A minimum direct gap of 0.93 eV, within 0.02 eV, is the target of this search among 11 crystals that contain tungsten. For each candidate, the minimum direct gap is obtained from a separate LDA calculation in GPAW 26.7.0 with local orbitals. These calculations were performed on structures that had already been relaxed at the rev-vdW-DF2 level.

The following table gives the known mean atomic mass of every candidate.

| candidate | mean atomic mass (u) |
|---|---|
| W3MoS8 (P-6m2) | 75.33 |
| W3MoTe8 (P-6m2) | 139.02 |
| WMo3Se8 (Pmm2) | 91.95 |
| WMoTe2Se2 (Cm) | 115.49 |
| W4Te5Se3 (P3m1) | 134.19 |
| W3MoSe8 (P-6m2) | 106.60 |
| WMoSeS3 (Pm) | 75.82 |
| WMoS4 (Pmma) | 68.01 |
| WTeSe (P-3m1) | 130.14 |
| W4Se7S (P3m1) | 110.02 |
| W2TeS3 (Pmn2_1) | 98.58 |

The choice of candidates is guided by earlier results for crystals that contain tungsten, in which a higher mean atomic mass mostly goes with a smaller minimum direct gap.

The calculation of WMo3Se8 is carried out first and gives 1.08 eV.

This result is above the target, so a crystal with a higher mean atomic mass is taken next: W4Se7S, whose mean atomic mass is 110.02 u. It gives 1.04 eV.

The last result exceeds the target. A candidate with a higher mean atomic mass is therefore calculated: WMoTe2Se2 (115.49 u), which yields 0.93 eV.

This is within the tolerance around the target of 0.93 eV, so this crystal is the one sought. The search is ended after three runs.